### Target minimum optical phonon frequency for BeS (wurtzite) and the pressure that yields it

This entry searches for the pressure at which BeS (wurtzite) has a minimum optical phonon frequency of 149 cm⁻¹, within 1 cm⁻¹. All runs use PBEsol in VASP. Runs are available only at 0, 5, 10 and 20 GPa.

At 5 GPa, the first run gives 153 cm⁻¹. This is above the target. To find the direction, a second run is made at 20 GPa. It gives 141 cm⁻¹. A straight line through the last two runs reaches the target at about 10.0 GPa. The nearest setting available is 10 GPa. It gives 149 cm⁻¹. This is within the tolerance. The search ends.